## Matching a wanted work function within a set of films with (100) faces that contain oxygen

The question was which of 13 films with (100) faces that contain oxygen had a work function of 5.76 eV, within 0.08 eV. The work function was calculated with PBEsol in Quantum ESPRESSO 7.5, one candidate at a time.

Previous calculations supplied the mean nearest-neighbour distance of all candidates, which are set out in the following table.

```
candidate	crystal structure	film	mean nearest-neighbour distance (Å)
TaVO4(100)	Cmmm	6.6 Å	1.88
Ir2SO3(100)	–	9 Å, S at the surface	2.00
HfVO4(100)	P-42_1m	9.3 Å	1.88
TiO(100)	C2/m	16.7 Å	2.02
MoO2(100)	P4_2/mnm	11.5 Å	1.94
TiCrO4(100)	Cmmm	6.4 Å	1.81
TiRuO4(100)	Cmmm	6.5 Å	1.87
VO2(100)	P4_2/mnm	11.3 Å	1.84
IrO2(100)	rutile	13.5 Å	1.95
Nb3W3Se2O10(100)	–	10 Å, Se at the surface	2.06
V5Se2O8(100)	–	11 Å, Se at the surface	1.91
RuO2(100)	rutile	8.9 Å	1.91
MgCo3O4(100)	C2/m	9.5 Å	1.96
```

For films with (100) faces that contain oxygen, earlier work had found that the work function tended to be smaller when the mean nearest-neighbour distance was larger. This served as a guide in choosing candidates.

For RuO2(100), the first candidate, the work function was 5.63 eV.

The result fell short of the target, and a candidate with a smaller mean nearest-neighbour distance was chosen, TaVO4(100) at 1.88 Å. This gave 4.46 eV.

The calculation for TaVO4(100) went against the rule of thumb and led away from the target. Evidently more than the mean nearest-neighbour distance mattered. The search went on. As the value was below the target, TiCrO4(100) was calculated next, having a smaller mean nearest-neighbour distance, 1.81 Å. It gave 6.12 eV.

A straight line through the two most recent results met the target at a mean nearest-neighbour distance of about 1.83 Å. Since VO2(100) came nearest with 1.84 Å, it was taken next and gave 5.73 eV.

With this, the crystal in question had been found, and the search concluded.